### A crystal of specified elastic constant C11 from crystals of space group I4/mmm

Which of 12 crystals of space group I4/mmm has an elastic constant C11 of 519 GPa, within 8 GPa? The elastic constant C11 is calculated with r2SCAN in the unnamed plane-wave code, one candidate at a time.

The table lists the volume per atom of each candidate, as obtained in earlier calculations.

```
candidate    volume per atom (Å³)
Ti2MoN3                      9.68
Na4MgTe2Cl2                 25.67
VO2                         23.28
HfTaGe                      18.23
K2Na3Cl5                    26.09
Zn2AlCu5                    12.25
La3Te2S                     31.48
ThAl8Pd4                    16.40
NbAl3                       15.76
Sc2Ga4FeGe2                 17.03
V7Mn                        12.79
SrCu2S2                     17.80
```

Earlier results for crystals of space group I4/mmm show that a larger volume per atom mostly goes with a lower elastic constant C11. This guides the choice among the candidates. For K2Na3Cl5, the first candidate, the elastic constant C11 is 37 GPa. Since the value is too low, the search moves to a smaller volume per atom: Ti2MoN3 (9.68 Å³), giving 514 GPa. This crystal meets the target 519 GPa within the tolerance and ends the search after two runs.